The question is which of 11 crystals of three elements reaches a formation energy of -0.52 eV/atom, to within 0.04 eV/atom. Each candidate is calculated separately with r2SCAN, using the unnamed code.

From earlier calculations, the mean nearest-neighbour distance of every candidate is already known:

<table>
<tr><th>candidate</th><th>structure</th><th>mean nearest-neighbour distance (Å)</th></tr>
<tr><td>Ta2Al3Pt</td><td>P6_3/mmc</td><td>2.63</td></tr>
<tr><td>ZrMoN2</td><td>P312</td><td>2.22</td></tr>
<tr><td>Sc3HfRu8</td><td>R3m</td><td>2.72</td></tr>
<tr><td>Sc4InN5</td><td>R-3m</td><td>2.26</td></tr>
<tr><td>Cu2AgIr</td><td>P4/mmm</td><td>2.60</td></tr>
<tr><td>MoSiGe</td><td>P4/nmm</td><td>2.59</td></tr>
<tr><td>ZrCoGe2</td><td>P4/nmm</td><td>2.54</td></tr>
<tr><td>CuInS2</td><td>P3m1</td><td>2.35</td></tr>
<tr><td>Zn3CdS4</td><td>P-4m2</td><td>2.36</td></tr>
<tr><td>Zr2TaC3</td><td>P-3m1</td><td>2.29</td></tr>
<tr><td>Nb2CuRu</td><td>I4/mmm</td><td>2.76</td></tr>
</table>

The choice is guided by earlier results for crystals of three elements. In these, the crystals with a larger mean nearest-neighbour distance mostly also have a higher formation energy.

We start with Cu2AgIr, which gives 0.17 eV/atom. Too high. Following the rule of thumb, we pick CuInS2, with a smaller mean nearest-neighbour distance of 2.35 Å. The result is -0.58 eV/atom. From the last two results, a straight line points to a mean nearest-neighbour distance near 2.37 Å. Zn3CdS4 is nearest among those left, with 2.36 Å, and gives -0.94 eV/atom. Here the rule of thumb fails. The result for Zn3CdS4 moved away from the target, so the mean nearest-neighbour distance is not the whole story. We keep searching. To raise the result, we choose a larger mean nearest-neighbour distance. The candidate ZrCoGe2 (2.54 Å) gives -0.51 eV/atom. This result is within the tolerance, so this is the crystal being sought.